Among 10 crystals of four elements, we seek one whose formation energy is -1.044 eV/atom, to within 0.100 eV/atom. Each candidate is calculated in turn with HSE06, using VASP. Earlier work has established the volume per atom of all candidates. The values are as follows.

| candidate | volume per atom (Å³) |
|---|---|
| KLiCdTe2 (I-4m2) | 31.7 |
| LiInSi2O6 (C2/c) | 11.3 |
| La2ScAlO6 (R-3) | 12.0 |
| BeCdGe2As4 (I-4) | 22.4 |
| Cu2HgSiS4 (I-42m) | 19.5 |
| CdHgSeS (P3m1) | 27.5 |
| SrCa2AsN (P4/mmm) | 23.1 |
| Na4PC4N3 (Fmm2) | 18.5 |
| CaSn2PbO6 (P4/mmm) | 13.2 |
| LaYAl2O6 (P-3m1) | 12.6 |

For crystals of four elements, earlier results indicate that the formation energy is mostly higher where the volume per atom is larger. The choice of candidate is guided accordingly.

Starting with LaYAl2O6, we obtain -3.314 eV/atom. This is too low, so a crystal with a larger volume per atom is taken next: SrCa2AsN, with a volume per atom of 23.1 Å³. It gives -1.070 eV/atom. The result matches the target of -1.044 eV/atom within the tolerance, so this is the crystal we were looking for.